At what biaxial strain in the (0001) plane does the density of GaAlP2 (R3m) come to 3.43 g/cm³ within 0.01 g/cm³? I determined this with PBEsol calculations in Quantum ESPRESSO. The available runs cover -3.6, -2.4, -1.2 and 0 % and nothing in between.

Starting at 0 %, I obtain 3.25 g/cm³. At this point the value was too low, and it is known that stretching a crystal usually lowers its density. Following that, I tried -2.4 %, which gave 3.37 g/cm³. The linear estimate from the last two points is -3.6 %. I take -3.6 % as the nearest available setting. It gives 3.43 g/cm³. That is close enough, so no further runs were needed.